# Electron affinity of KCl (rock salt) as a function of thickness of a film with (110) faces

The aim is to find the thickness of a film with (110) faces at which the electron affinity of KCl (rock salt) reaches 0.918 eV, within 0.004 eV. This is determined by calculations with r2SCAN in GPAW. Calculations are available only at the following settings: 6.6, 8.8, 11 and 13.3 Å.

The first run, at 6.6 Å, gives 1.006 eV.
At the extreme setting used first, the computed value is too high. The remaining settings lie on a single side, and 8.8 Å is taken next. It gives 0.948 eV.
The last step went in the right direction but not far enough, so the next run is made further on, at 11 Å. It gives 0.933 eV.
Moving in the same direction as before, the next run is made at 13.3 Å. It gives 0.920 eV.
The deviation from 0.918 eV is within the tolerance. The search is therefore complete after four runs.